Using PBEsol in the unnamed plane-wave code, we look for the strain along [1-100] under uniaxial stress at which Lu4ScAl2GaO12 (R3) reaches a band gap of 3.499 eV, allowing 0.008 eV either way. The available settings are -1.2, 0, +1.2 and +2.4 %, and no others can be run.

Our first run is at 0 %, with a result of 3.613 eV. The value is too high, but one run does not show the direction. We try −1.2 % next and get 3.654 eV.

A linear estimate based on the last two runs lands at about +3.3 %. The run at the nearest setting, +2.4 %, gives 3.498 eV. This falls inside the tolerance, so the search is finished.